We want to find, among 11 sheets that contain tin, one with a density of states near the Fermi level of 0.429 states/eV per atom, give or take 0.010 states/eV per atom. I calculate the density of states near the Fermi level with rVV10 in the unnamed plane-wave code for one candidate after the other.

The table below lists the mean nearest-neighbour distance for each candidate, taken from earlier calculations.

```
candidate             form  mean nearest-neighbour distance (Å)
VPtSnS6           2 layers                                2.428
SiSnTe            2 layers                                2.961
ZrTaSn2Se8    single layer                                2.690
In2SnTe2Se2   single layer                                2.903
TiSnSe4       single layer                                2.632
TaSnTe4           2 layers                                2.850
VSnS4             2 layers                                2.413
Si6GeSn2PbC6      2 layers                                2.027
MgTiSnTe4         2 layers                                2.876
SnPbTeSe2         3 layers                                2.930
Sn2TeSeS2         2 layers                                2.714
```

Among sheets that contain tin, a larger mean nearest-neighbour distance has mostly gone with a higher density of states near the Fermi level in earlier results. That helped decide which candidate to try.

The first candidate was SiSnTe, with a density of states near the Fermi level of 0.479 states/eV per atom.

The value is too high, so the next choice was TaSnTe4, whose mean nearest-neighbour distance is smaller at 2.850 Å. It came out at 0.375 states/eV per atom.

The linear estimate from the last two results is a mean nearest-neighbour distance of about 2.908 Å. The remaining candidate nearest to that is In2SnTe2Se2, at 2.903 Å, and it gave 0.327 states/eV per atom.

Here the rule of thumb failed: In2SnTe2Se2 moved the result away from the target. Other things besides the mean nearest-neighbour distance play a part, and the search went on. Since the result is below the target, I moved to a larger mean nearest-neighbour distance and took SnPbTeSe2 (2.930 Å), which gave 0.430 states/eV per atom.

Since that is close enough to 0.429 states/eV per atom, this crystal is the one the search was meant to find, and the search ends after four runs.